# Which of the crystals of three elements meets a target Debye temperature

To find a Debye temperature of 183.1 K, within 20.0 K, among 12 crystals of three elements, we evaluate the candidates one at a time with PET-OMAD-S in UPET. The table below collects the mean nearest-neighbour distance of every candidate, taken from earlier calculations.

| candidate | structure | mean nearest-neighbour distance (Å) |
|---|---|---|
| ZnCd3Te4 | P-43m | 2.71 |
| Na3PSe4 | I-43m | 2.50 |
| Al2AsN | P-4m2 | 2.09 |
| W2MoSi6 | Fmmm | 2.59 |
| HfSi2C3 | Cmc2_1 | 1.93 |
| TiInAu | half-Heusler | 2.71 |
| Al4AsP3 | P-4m2 | 2.38 |
| HgCdTe2 | P3m1 | 2.82 |
| Ti4V3N7 | C2/m | 2.04 |
| Ga6As5P | P3m1 | 2.42 |
| K4PbTe3 | I4/mcm | 3.25 |
| Hf2TaC3 | P-3m1 | 2.26 |

Earlier results indicate that, within crystals of three elements, the Debye temperature is mostly lower where the mean nearest-neighbour distance is larger. This trend guides the selection.

The first candidate is Ga6As5P, and its Debye temperature is 320.6 K.

That is too high, so the next candidate has a larger mean nearest-neighbour distance: ZnCd3Te4, at 2.71 Å. It gives 173.8 K.

The search therefore ends with this crystal, after two runs.